Problem: find the pressure for which the Fermi velocity of V3Ag (Cu3Au type) equals 2.419 ×10⁵ m/s within a tolerance of 0.006 ×10⁵ m/s. Calculations use LDA (VWN) in FLEUR. These calculations start from structures relaxed with r2SCAN. Consider only 0, 2.5, 5 and 7.5 GPa, since runs at any other setting are not possible here.

A first calculation at 5 GPa gives 2.456 ×10⁵ m/s.
The result exceeds the target. With only one run the direction is unknown, so we calculate at 0 GPa as well and obtain 2.379 ×10⁵ m/s.
Drawing a straight line through the last two results puts the target near 2.6 GPa. The closest setting available is 2.5 GPa. It gives 2.418 ×10⁵ m/s.
The value is accepted. In total, three runs were made.